Take Lu2GaPt8Sb (R3m). Which pressure gives it a lattice parameter a of 5.30 Å, to within 0.01 Å? We'll find out by running SevenNet-0 in SevenNet 0.13.0. We can't pick any setting we like. We can run at 0, 5, 10 and 20 GPa, and only there.

At 0 GPa, the result is 5.40 Å. That's our starting point.

The last value was too high. We know pressure usually shortens the lattice parameters. That tells us the side to search. 10 GPa is next, and it gives 5.30 Å. This one is within the tolerance. So we are finished. It took two runs.